## Screening single layers by in-plane Young's modulus

Among 11 single layers, we look for an in-plane Young's modulus of 90.43 N/m within 2.00 N/m, running PET-MAD-S 1.6+D3(BJ) calculations in UPET for one candidate at a time.

For each candidate, the mean nearest-neighbour distance is already known from earlier calculations:

| candidate | mean nearest-neighbour distance (Å) |
|---|---|
| WSe2 | 2.544 |
| YClO | 2.490 |
| AlN | 1.793 |
| ScAsTeSe2 | 2.742 |
| GaN | 1.839 |
| WS2 | 2.409 |
| BiClO | 2.559 |
| ZnGa2S4 | 2.272 |
| SiSn3Se4S4 | 2.498 |
| PtSnSe4 | 2.554 |
| ZrHfSnS6 | 2.556 |

Among single layers, a larger mean nearest-neighbour distance mostly goes with a lower in-plane Young's modulus, according to earlier results. The search uses this to pick candidates.

The first candidate is WSe2, and its in-plane Young's modulus comes out at 109.68 N/m. Too high. We therefore turn to BiClO, whose mean nearest-neighbour distance is larger at 2.559 Å, and obtain 90.91 N/m. The result identifies this crystal as the one sought, which completes the search.